The task is to find, among 15 crystals that contain lead, a crystal with a formation energy of −2.819 eV/atom, within 0.100 eV/atom. We calculate the formation energy for one candidate after another, with MACE-MPA-0 in MACE. Earlier calculations provide the mean nearest-neighbour distance of every candidate, which we collect here.

| candidate | mean nearest-neighbour distance (Å) |
|---|---|
| ZrAl2PbO6 (P4/mmm) | 2.0060 |
| HgPbS2 (R-3m) | 2.8498 |
| Pt3Pb2TeS (R3m) | 2.6048 |
| PbTiO3 (P4/mbm) | 2.1519 |
| CaTi2PbO6 (Amm2) | 1.9708 |
| SiGePb (P3m1) | 2.5382 |
| CaHf2Pb2 (P4/nmm) | 3.0720 |
| Pb6TeSe2S3 (P4/mmm) | 3.0502 |
| BaTi2PbO6 (Pm) | 2.0196 |
| LaPbB12 (P4/mmm) | 1.8898 |
| SnPb2Se3 (I4/mmm) | 3.0548 |
| Ba2Hf4SnPbO12 (Pmm2) | 2.1643 |
| Hg2PbS3 (P-3m1) | 2.8323 |
| CaRuPbO4 (I4mm) | 2.0991 |
| HfTiSnPbO6 (F-43m) | 2.1635 |

Among crystals that contain lead, a larger mean nearest-neighbour distance has mostly gone together with a higher formation energy in earlier results. This helps us decide which candidate to try next. The first candidate is ZrAl2PbO6, and its formation energy comes out as −2.613 eV/atom. That lies above the target, so we look for a smaller mean nearest-neighbour distance. The choice is CaTi2PbO6, whose mean nearest-neighbour distance is 1.9708 Å, and the result is −2.886 eV/atom. This is close enough to the target, so we have found the crystal in question.